The aim is to identify the strain along [001] under uniaxial stress for which MgZn5O6 (Cm) exhibits a volume per atom of 12.385 Å³ within 0.008 Å³. The calculations employ PBE as implemented in VASP. The set of settings at which runs were possible comprises 0, +1.2, +2.4 and +3.6 % and no others.

The search starts at 0 % and returns 12.366 Å³. The value obtained so far is too low. Since stretching a crystal usually gives it more volume, the next run used +2.4 %, which gave 12.447 Å³. The target lies between the results at 0 % and +2.4 %, so the next run is made at +1.2 %, between them. It gives 12.407 Å³. No available setting meets the target of 12.385 Å³ within the tolerance. The adjacent settings 0 % and +1.2 % bracket it, and the nearer result is that of 0 %, namely 12.366 Å³. A straight line between the two results would reach the target near +0.6 %.